Searching crystals that contain aluminium for a target maximum zone-centre phonon frequency without LO shift

Which of 16 crystals that contain aluminium has a maximum zone-centre phonon frequency without LO shift of 635.04 cm⁻¹, within 20.00 cm⁻¹? The maximum zone-centre phonon frequency without LO shift is calculated for one candidate at a time with LDA in VASP. Known mean nearest-neighbour distances from earlier calculations, one per candidate:

| candidate | structure | mean nearest-neighbour distance (Å) |
|---|---|---|
| Al2InBP4 | Pm | 2.1875 |
| Al3AsP2 | P3m1 | 2.3697 |
| ScAlO3 | R32 | 1.9402 |
| TiAlCu | half-Heusler | 2.4666 |
| Sc2AlN3 | P-3m1 | 2.1385 |
| AlB3P4 | P-43m | 2.0397 |
| Al2CS | P3m1 | 2.0217 |
| Al2AsP | P3m1 | 2.3855 |
| AlSb | zinc blende | 2.6544 |
| AlB2N3 | P6_3mc | 1.5880 |
| TaAlOs2 | Heusler | 2.6625 |
| GaAlAs2 | Pmc2_1 | 2.4318 |
| Al6As5N | P3m1 | 2.2987 |
| AlInBiP | Pm | 2.5256 |
| ZnAl2 | CdI2 type | 2.7614 |
| TaAlO4 | Cmmm | 1.9263 |

Earlier results for crystals that contain aluminium show that those with a larger mean nearest-neighbour distance mostly have a lower maximum zone-centre phonon frequency without LO shift. This guides the choice.

The first calculation, for AlInBiP, gives a maximum zone-centre phonon frequency without LO shift of 363.98 cm⁻¹. The value is too low. Moving to a smaller mean nearest-neighbour distance, we take Al2InBP4, whose mean nearest-neighbour distance is 2.1875 Å, and obtain 645.47 cm⁻¹. This crystal is the one that was looked for, so the search ends after two runs.